We seek the pressure at which the lattice parameter c of SiS2 (CdI2 type) reaches 5.28 Å within 0.03 Å, using calculations with rev-vdW-DF2 in Quantum ESPRESSO 7.5. Calculations are available only at 0, 2, 4 and 8 GPa.

The calculation at 0 GPa comes first and gives 5.81 Å. Because pressure usually shortens the lattice parameters, a value that is too high calls for 2 GPa. This gives 5.59 Å. A straight line through the last two runs reaches the target at about 4.8 GPa. The nearest available setting, 4 GPa, gives 5.46 Å. From a straight line through the last two results, the target lies at about 6.8 GPa. We run at 8 GPa, the nearest setting available, and obtain 5.28 Å. The result matches the target of 5.28 Å within tolerance, and no further runs are needed.

For reference, the complete sequence of runs is tabulated below.

| pressure (GPa) | c (Å) |
|---|---|
| 0 | 5.81 |
| 2 | 5.59 |
| 4 | 5.46 |
| 8 | 5.28 |